A Fermi velocity target and a screen of crystals of space group Cmmm

Which of these 9 crystals of space group Cmmm has a Fermi velocity of 7.3 ×10⁵ m/s, give or take 0.1 ×10⁵ m/s? One candidate at a time, PBE calculations in FLEUR MaX-R8.1 answer that. For the structures themselves, a prior relaxation with r2SCAN was used. Below is the mean atomic mass of each candidate, which is known in advance.

\begin{tabular}{lr}
\hline
candidate & mean atomic mass (u) \\
\hline
TaAl & 103.97 \\
HfSi & 103.29 \\
Ti2AlCu & 46.57 \\
AlW & 105.41 \\
VSi & 39.51 \\
WMo & 139.90 \\
ZrSi & 59.65 \\
TaSi & 104.52 \\
TiSi & 37.98 \\
\hline
\end{tabular}

Going by earlier results for crystals of space group Cmmm, those with a higher mean atomic mass mostly have a higher Fermi velocity. This guides which one to try.

1. First up is VSi, which gives 4.6 ×10⁵ m/s.
2. Since the result is below the target, I picked HfSi, with a higher mean atomic mass of 103.29 u, and got 5.0 ×10⁵ m/s.
3. The value falls short, so the choice falls on WMo, which has a higher mean atomic mass of 139.90 u. It gives 7.7 ×10⁵ m/s.
4. Too high. Moving to a lower mean atomic mass, the next candidate is AlW at 105.41 u, giving 7.0 ×10⁵ m/s.

After four runs, I have to report no hit. The guiding rule, together with what the runs gave, puts the mean atomic mass of the wanted crystal between 105.41 u and 139.90 u, with 7.3 ×10⁵ m/s as the aim. No candidate left untried falls there. Nearest was AlW, with 7.0 ×10⁵ m/s.